The Fermi velocity of crystals that contain silicon: looking for a target value

Out of 8 crystals that contain silicon, I looked for one with a Fermi velocity of 11.2 ×10⁵ m/s, within 0.2 ×10⁵ m/s. Each candidate was calculated in turn using HSEsol in the unnamed code.

Below is a table of the candidates with their mean atomic mass, which is already known.

```
candidate              mean atomic mass (u)
PdPtSi (half-Heusler)                   110
PtSiGe (half-Heusler)                    99
NiPdSi2 (Pmm2)                           55
CoPtSi (half-Heusler)                    94
NiRuSi2 (P4mm)                           54
PtRhSi (half-Heusler)                   109
BaSi2 (CdI2 type)                        64
NiIrSi2 (Pmm2)                           77
```

Previous results indicate that, for crystals that contain silicon, those with a higher mean atomic mass tend to have a higher Fermi velocity as well. I used this to select the candidates. First, CoPtSi was calculated, and the result is 9.6 ×10⁵ m/s. The result falls short of the target, so PtRhSi was chosen for its higher mean atomic mass (109 u). It gives 11.3 ×10⁵ m/s. This is close enough to 11.2 ×10⁵ m/s to meet the tolerance, so this crystal is the one that was wanted.